**Locating a target maximum atomic spin moment within single layers**

Objective: identify which of 11 single layers has a maximum atomic spin moment of 0.69 μB, within 0.10 μB. The maximum atomic spin moment is calculated for one candidate at a time with r2SCAN+D3(BJ) in VASP 6.6.1. Values of mean nearest-neighbour distance for all candidates are available from earlier calculations and are given in the table.

<table>
<tr><th>candidate</th><th>mean nearest-neighbour distance (Å)</th></tr>
<tr><td>MnBi2Te4</td><td>2.9852</td></tr>
<tr><td>VSnSe2S2</td><td>2.4684</td></tr>
<tr><td>VTe2</td><td>2.7174</td></tr>
<tr><td>CoO2</td><td>1.8569</td></tr>
<tr><td>TiCl3</td><td>2.4186</td></tr>
<tr><td>Ga2NiS4</td><td>2.2593</td></tr>
<tr><td>CuCl2</td><td>2.2784</td></tr>
<tr><td>VF4</td><td>1.8127</td></tr>
<tr><td>VClO</td><td>2.0987</td></tr>
<tr><td>VAgP2Se6</td><td>2.2963</td></tr>
<tr><td>CrGeTe3</td><td>2.5844</td></tr>
</table>

In earlier results for single layers, crystals with a larger mean nearest-neighbour distance mostly also had a larger maximum atomic spin moment, and this is used to direct the search. For TiCl3, the first crystal calculated, the maximum atomic spin moment comes out as 0.88 μB. To lower the result, VAgP2Se6 is chosen, whose mean nearest-neighbour distance is smaller (2.2963 Å). Its value is 1.96 μB. The outcome for VAgP2Se6 does not follow the rule of thumb, so mean nearest-neighbour distance cannot be the only relevant quantity. The search continues with the remaining candidates. To lower the result, CoO2 is chosen, whose mean nearest-neighbour distance is smaller (1.8569 Å). Its value is 0.73 μB. The search is complete: the crystal sought has been identified after three runs.